Which of the crystals of three elements has the minimum direct gap we are after

The question was which of 9 crystals of three elements has a minimum direct gap of 4.90 eV, within 0.10 eV. I calculated the minimum direct gap one candidate at a time with TASK in GPAW. For the geometries, I used structures relaxed with r2SCAN.

Each candidate's mean atomic mass was known in advance:

```
candidate,mean atomic mass (u)
ZnGeO3 (R-3c),37.2
CuSbS2 (Pnma),62.4
Ca3ZnO4 (Cmmm),31.2
CsBiTe2 (R-3m),149.3
TiSiO4 (P-6m2),23.3
Zr3HfO8 (P-42m),48.3
In4AsP3 (P-43m),78.4
NiSnO3 (R-3),45.1
ZnGeO3 (Pnma),37.2
```

The guide here was a trend from earlier results for crystals of three elements, in which a higher mean atomic mass mostly comes with a smaller minimum direct gap.

The first candidate was NiSnO3, and its minimum direct gap came out as 2.26 eV. That is too low, so the next candidate needed a lower mean atomic mass: TiSiO4, with 23.3 u. It gave 4.89 eV. That puts it within the tolerance, so I stopped the search with this crystal.